**The density of SrCaPI (Pmm2) as a function of pressure**

The question taken up next concerns SrCaPI (Pmm2): which pressure gives it a density of 2.906 g/cm³, to within 0.020 g/cm³? It is settled by calculations with MACE-MPA-0 in MACE 0.3.16. Calculations are available at 0, 1.5, 3 and 4.5 GPa and at no other settings.

We begin at 0 GPa, where the calculation yields 2.748 g/cm³.

It is known that pressure raises the density. Given a value that is too low, the search turns to 1.5 GPa, where the result is 2.895 g/cm³. With this result inside the tolerance, the search stops here, having taken two runs.